This search concerns PbTiO3 (P4mm): which isotropic strain gives a pressure of -10.3 GPa, within 0.2 GPa? Each run is an r2SCAN calculation in the unnamed code. Only the settings -5.06, +2.31, +5.26 and +5.83 % are available, so the search is limited to these values.

The first run, at +2.31 %, gives -5.9 GPa.

The value so far is too high. Since compressing the lattice raises the pressure, we move to +5.26 %, which gives -10.2 GPa.

The value lies within the tolerance of the target, so no further runs are needed.